## Target Fermi velocity of Tl (hcp): search over pressure

Which pressure gives Tl (hcp) a Fermi velocity of 11.864 ×10⁵ m/s, within 0.030 ×10⁵ m/s? This is determined with r2SCAN in GPAW. Runs are possible only at the following settings: 0, 0.5, 1 and 2 GPa.

First run at 2 GPa: 12.167 ×10⁵ m/s.

Because the first run, at the end of the range, already came out too high, the search moves to the remaining side and continues with 0.5 GPa: 11.706 ×10⁵ m/s.

The last two runs, joined by a straight line, put the target at about 1.01 GPa. The run at 1 GPa, nearest available, gives 11.875 ×10⁵ m/s.

The result is within the tolerance, and the search stops.